The task was to set the share of P replaced by Si so that Al4SbAsP2 (Pm) had a lattice parameter a of 6.94 Å, within 0.01 Å. Calculations with CHGNet 0.3.0 in the chgnet package answered it. The answer had to come from runs at 0, 8.33, 12.5 and 25 %. Those were the only settings allowed.

The search began at 25 %, which gave 7.01 Å. The first run sat at the edge of the available settings, and its value came out too high. That left one side to search. 12.5 % came next and gave 7.00 Å. We had moved the right way, though not enough. A run at 0 % gave 6.94 Å. This lay within the tolerance of the target, so we stopped.